**Candidates among crystals of space group Cmm2 that contain tungsten for a wanted mean nearest-neighbour distance**

The question was which of these 11 crystals of space group Cmm2 that contain tungsten has a mean nearest-neighbour distance of 2.55 Å, give or take 0.03 Å. I ran the candidates one by one with PBEsol in VASP 6.6.1. These are the known mean atomic masses of the candidates:

```
candidate   mean atomic mass (u)
NbW                       138.37
Ta5W3                     182.03
TiVW2S8                    60.25
Nb2WMoSi8                  57.52
FeCo2Ni2W3                105.33
W2GeSnO8                   57.25
Ir2RuWO8                   66.45
AlW                       105.41
TiIr2WO8                   62.01
TiTaW2                    149.12
WMo                       139.90
```

I chose by mean atomic mass. In earlier results for crystals of space group Cmm2 that contain tungsten, crystals with a higher mean atomic mass mostly have a larger mean nearest-neighbour distance. The first run was for TiIr2WO8. It gave a mean nearest-neighbour distance of 1.93 Å. That is too low, so I picked a crystal with a higher mean atomic mass: WMo, at 139.90 u. It gave 2.71 Å. The last two results, on a straight line, call for a mean atomic mass near 123.92 u. Among the remaining crystals, NbW is closest with 138.37 u. Its result was 2.75 Å. With NbW the result moved the wrong way. So mean atomic mass isn't the only factor. I continued from there. Being above the target, the result points toward a lower mean atomic mass, so we calculate AlW (105.41 u) and find 2.67 Å. Too high. Next was FeCo2Ni2W3, with a lower mean atomic mass of 105.33 u. The result was 2.54 Å. That matches 2.55 Å within the tolerance. This is the one. It took five runs.